Problem: at which shear strain between [001] and [100] does the mean nearest-neighbour distance of LaIn2Ni (Cmmm) reach 2.7392 Å, within 0.0004 Å? I answer this with PBEsol calculations in Quantum ESPRESSO 7.5. Only the following settings can be computed: 0, +0.75, +1.5 and +2.25 %.

Starting at 0 %, I get 2.7422 Å. Starting from the extreme setting gave a value that is too high, so I move inward to +1.5 %. The result is 2.7366 Å. A straight line through the last two runs reaches the target at about +0.80 %. The nearest available setting is +0.75 %, which gives 2.7391 Å. That is close enough to the target of 2.7392 Å, and I stop.